The question is which of 11 crystals that contain strontium has a transverse speed of sound of 4.560 km/s, within 0.040 km/s. The transverse speed of sound is calculated with rigid-ion Morse in LAMMPS 22 Jul 2025, one candidate at a time.

Earlier calculations give the mean nearest-neighbour distance for each candidate, as shown below.

```
candidate                  mean nearest-neighbour distance (Å)
Sr2MnO3 (C2/c)                                            2.18
BaSrZr2O6 (Pmma)                                          2.24
SrZnSn2O6 (P4/mmm)                                        2.18
Sr2ZrTiO6 (P4/mbm)                                        2.12
Ba2SrZr3O9 (Cmmm)                                         2.26
Sr2ZrSnO6 (P4mm)                                          2.21
SrCaGe2O6 (Pmma)                                          2.04
Sr3ZrTi2O9 (P-3m1)                                        2.13
SrCaSn2O6 (Imm2)                                          2.12
BaSrZrO4 (Cmcm)                                           2.23
SrGeO3 (cubic perovskite)                                 2.07
```

In earlier results for crystals that contain strontium, the transverse speed of sound mostly falls as the mean nearest-neighbour distance rises, and this relation guided which candidate came next.

Starting with Sr2ZrTiO6, the calculation gives a transverse speed of sound of 4.330 km/s. This is too low, so a crystal with a smaller mean nearest-neighbour distance is taken next: SrGeO3, with a mean nearest-neighbour distance of 2.07 Å. It gives 4.232 km/s. The value for SrGeO3 departs from the expected trend, and the mean nearest-neighbour distance is therefore not all that counts. As the value is below the target, SrCaGe2O6 is chosen next for its smaller mean nearest-neighbour distance of 2.04 Å, and it gives 4.536 km/s. Its result meets the target of 4.560 km/s within the tolerance, which identifies it as the crystal sought.